Finding the pressure that gives V (bcc) a chosen product of resistivity and mean free path

The pressure is varied until the product of resistivity and mean free path of V (bcc), calculated with r2SCAN+rVV10 in VASP 6.6.1, lies within 0.02 ×10⁻¹⁶ Ω m² of 3.43 ×10⁻¹⁶ Ω m². Calculations are available only at 0, 5, 10 and 20 GPa.

The first result, at 0 GPa, is 3.53 ×10⁻¹⁶ Ω m². At the first setting, which lies at one end of those available, the value is too high. It follows that the next candidate is 10 GPa. This run gives 3.36 ×10⁻¹⁶ Ω m². By a straight line through the last two points the target lies at about 5.9 GPa. The run at 5 GPa, nearest to it, gives 3.44 ×10⁻¹⁶ Ω m². This meets the target of 3.43 ×10⁻¹⁶ Ω m² within the tolerance after three runs.

The following table gives every run in the sequence in which it was carried out.

| pressure (GPa) | resistivity × mean free path (×10⁻¹⁶ Ω m²) |
|---|---|
| 0 | 3.53 |
| 10 | 3.36 |
| 5 | 3.44 |